Calculations with PBE in the unnamed code were used to find the biaxial strain in the plane normal to [001] that brings the shortest interatomic distance of CsPbCl3 (cubic perovskite) to 2.814 Å within 0.004 Å. Calculations are available only at -3, -2.4, -1.8, -1.2 and 0 %.

The initial calculation at 0 % yields 2.868 Å.

The value obtained so far is too high, and stretching a crystal usually moves its atoms apart. The search therefore moved to -1.8 %, where the result is 2.816 Å. This meets the target within the tolerance, so the search terminates.